We screen 15 crystals that contain fluorine for a density of 5.156 g/cm³, with a tolerance of 0.200 g/cm³. Each calculation uses PBE+D3(BJ) in GPAW and treats a single candidate.

The table below lists the known mean atomic mass of each candidate.

| candidate | mean atomic mass (u) |
|---|---|
| MoPF (P-6m2) | 48.64 |
| AlCuCl2F2 (P4mm) | 33.24 |
| In2BiF (P4/nmm) | 114.40 |
| CaBiS2F (P4/nmm) | 66.44 |
| AgF2 (P2_1/c) | 48.62 |
| Au3F8 (P2_1/c) | 67.54 |
| SrCa2SnF8 (P4mm) | 36.54 |
| HfTiF8 (P2) | 37.83 |
| SrF2 (fluorite) | 41.87 |
| Na4Cl3F (Pm-3m) | 27.16 |
| GaInBiF (P6_3mc) | 103.13 |
| BaCdCl2F2 (R-3m) | 59.77 |
| CuHClF (R3m) | 29.75 |
| BiPF10 (P-1) | 35.83 |
| ReAsF (P-6m2) | 93.38 |

Earlier results for crystals that contain fluorine show that a higher mean atomic mass mostly goes with a higher density. This trend guides the choice of candidates.

1. Our first candidate, In2BiF, yields 7.468 g/cm³.
2. Since the value is above the target, we try ReAsF, with a lower mean atomic mass of 93.38 u. This gives 10.574 g/cm³.
3. ReAsF departs from the expected trend. Its result lies further from the target. Other factors besides the mean atomic mass must matter. Since the value is above the target, we try Na4Cl3F, with a lower mean atomic mass of 27.16 u. This gives 2.276 g/cm³.
4. By a linear estimate, the target corresponds to a mean atomic mass of about 50.14 u. MoPF, at 48.64 u, is the nearest remaining choice. It yields 5.555 g/cm³.
5. We draw a straight line through the last two results. It places the target near a mean atomic mass of 46.03 u. The nearest remaining candidate, AgF2 at 48.62 u, gives 5.263 g/cm³.

This crystal is therefore the one sought, and the search ends.